For HfWMoN3 (Imm2), the pressure is sought at which the mean nearest-neighbour distance equals 1.986 Å to within 0.001 Å. The calculations use PET-OMat-S in UPET. Calculations are possible at 0, 2.5, 5 and 7.5 GPa and at no other settings.

A first run is made at 0 GPa. It gives 1.994 Å. The value obtained is too high. Physically, pressure usually brings the atoms closer together. The search accordingly proceeds to 5 GPa, with a result of 1.988 Å. A linear estimate through the two latest runs gives about 6.7 GPa. The run at the nearest setting, 7.5 GPa, yields 1.986 Å. The result lies within the tolerance of the target value, so the search is complete after three runs.

All runs described above are listed below in the order in which they were made.

| pressure (GPa) | mean nearest-neighbour distance (Å) |
|---|---|
| 0 | 1.994 |
| 5 | 1.988 |
| 7.5 | 1.986 |